## Young's modulus across crystals that contain aluminium: a screening study

Among 10 crystals that contain aluminium, the search is for one with a Young's modulus of 127 GPa within 6 GPa, using PET-OMat-S calculations in UPET, one candidate at a time. From earlier calculations, the volumes per atom of the candidates are as follows.

| candidate | volume per atom (Å³) |
|---|---|
| AlGa3Au2P6 (Cm) | 20.949 |
| Zr6AlSn (Pm-3) | 21.809 |
| Al4NiPtIr2 (Pm) | 13.937 |
| Al2NiRh (C2/m) | 13.474 |
| Al5Ni2 (C2/m) | 13.993 |
| AlFe6SbN2 (Fm-3m) | 10.864 |
| Al2InAsN2 (Imm2) | 15.497 |
| Al4Ni3Ag (Cmmm) | 13.058 |
| YScAl2N4 (R3m) | 10.754 |
| Mn4Al4Co3NiSi4 (P-43m) | 11.200 |

Earlier results for crystals that contain aluminium show that those with a larger volume per atom mostly have a lower Young's modulus, and this guides the choice.

The first candidate is Mn4Al4Co3NiSi4, with a Young's modulus of 256 GPa. This is too high, so a crystal with a larger volume per atom is next: Al2InAsN2, with 15.497 Å³. It gives 125 GPa. With this result, the crystal sought has been found.